Which of the crystals that contain gallium had the wanted bulk modulus

The goal was to find, among 10 crystals that contain gallium, a crystal with a bulk modulus of 155 GPa, give or take 5 GPa. Candidates were calculated one by one with PET-OMAD-S in UPET 0.3.1.

Previous calculations supplied the starting point, namely the mean nearest-neighbour distance of each candidate, listed here.

```
candidate           mean nearest-neighbour distance (Å)
Al2Ga3InN6 (Cm)                                  1.9286
Al2GaIn3As3P3 (Cm)                               2.4715
AlGaSbP (I-4m2)                                  2.4605
Al2GaInSb4 (Pmm2)                                2.6730
ScAl2GaN4 (P-42m)                                1.9377
GaP (R-3m)                                       2.2852
Al2Ga3Sb4As (R3m)                                2.5934
Y3Al2GaIn2N8 (Cm)                                2.1723
GaAgTeSe (P4/mmm)                                2.8011
Al4GaSb4As (Cm)                                  2.5855
```

The choice of candidates drew on a pattern seen earlier in crystals that contain gallium: where the mean nearest-neighbour distance was larger, the bulk modulus was mostly lower.

The calculation for Al2Ga3Sb4As, the first candidate, gave 51 GPa.

That was too low, so the next candidate had a smaller mean nearest-neighbour distance: ScAl2GaN4, with 1.9377 Å. It gave 176 GPa.

That was too high, so the next candidate had a larger mean nearest-neighbour distance: Y3Al2GaIn2N8, with 2.1723 Å. It gave 152 GPa.

This was the crystal in question, since its value lay within the tolerance of the target.